### Finding the share of Ge replaced by Si that gives MgGeN2 (Pna2_1) a chosen band gap

We want to know the share of Ge replaced by Si at which MgGeN2 (Pna2_1) has a band gap of 3.922 eV, to within 0.070 eV. The runs below were done with PBEsol in VASP. The crystal structures were relaxed beforehand with a different method, PBE. Keep in mind that runs exist for 0, 25, 50, 75 and 100 % only.

A first calculation at 50 % yields 3.182 eV. The result is below the target. A single run does not tell us the direction, so a second one follows at 0 %, giving 2.509 eV.

Wrong direction. The next run is on the other side, at 75 %, and gives 3.471 eV. We are closer but not yet there, so the next run goes further, to 100 %, and gives 3.877 eV. That is close enough to the target of 3.922 eV, and the search ends after four runs.